A search by Debye temperature among crystals of space group R3m that contain sulfur

Among 14 crystals of space group R3m that contain sulfur, we look for one that reaches a Debye temperature of 267.5 K, within 6.0 K, calculating each candidate with PET-OMat-S in UPET.

The following table collects the mean nearest-neighbour distance of the candidates, as earlier calculations give it.

```
candidate   mean nearest-neighbour distance (Å)
NaSbSeS                                    2.86
Zn5Hg2Te6S                                 2.65
ZnHg4Te3S2                                 2.67
MgZn2Cd2S5                                 2.42
GeSn4Te4S                                  2.97
V4SeS7                                     2.32
ZnPbSeS                                    2.51
Mg2Cd3SeS4                                 2.54
Mg3ZnSe3S                                  2.47
Mg2Zn5CdS8                                 2.38
Cd5Hg3SeS7                                 2.59
Zn4CdSe3S2                                 2.43
Mg4ZnTe3S2                                 2.59
Cd8Te3Se4S                                 2.69
```

Among crystals of space group R3m that contain sulfur, a larger mean nearest-neighbour distance mostly goes with a lower Debye temperature, as earlier results show. The search uses this to choose its candidates.

1. A first calculation for Mg4ZnTe3S2 yields 229.9 K.
2. The result lies below the target. We therefore turn to Mg3ZnSe3S, whose mean nearest-neighbour distance of 2.47 Å is smaller, and obtain 269.8 K.

The crystal thus fulfils the condition, and the search ends after two runs.